Calculations with PET-OMat-S in UPET 0.3.1 were performed for one candidate at a time, in order to identify among 16 crystals that contain mercury one whose Debye temperature is 153.79 K, within 6.00 K. The candidates are listed below together with their volume per atom, as determined in earlier calculations.

| candidate | structure | volume per atom (Å³) |
|---|---|---|
| ZnHg2Te3 | C2 | 31.770 |
| Ni2HgSi | P4/mmm | 13.493 |
| Mg2BeCd2HgS6 | Pm | 22.982 |
| ZnCd2Hg2S5 | Imm2 | 25.177 |
| NaHgBr2 | R-3m | 30.036 |
| Hg2TeSe | P-4m2 | 33.857 |
| Na4Zn3HgAs4 | I-42m | 21.927 |
| Mg2BeCd2HgSe6 | Pm | 26.638 |
| ZnCdHg4S6 | Cm | 25.575 |
| AgHgPd2 | C2/m | 17.306 |
| CdHg4S5 | P3m1 | 26.845 |
| HgSnSe2 | R-3m | 26.034 |
| Zn5HgSe2S4 | P3m1 | 22.372 |
| CdHgTeSe | Pmm2 | 33.457 |
| LiHgAs | half-Heusler | 21.784 |
| CdHg5Te2Se2S2 | C2 | 31.287 |

Earlier results for crystals that contain mercury show that those with a larger volume per atom mostly have a lower Debye temperature. This relation was used to guide the choice of candidates. The search was begun with Mg2BeCd2HgS6, for which 260.24 K was obtained. A crystal with a larger volume per atom was needed after this high value, and Hg2TeSe, at 33.857 Å³, was calculated, giving 141.69 K. According to a linear estimate, a volume per atom of about 32.747 Å³ is required. The nearest candidate left is CdHgTeSe, at 33.457 Å³, which gave 150.90 K. With this, the sought crystal was found after three runs in total.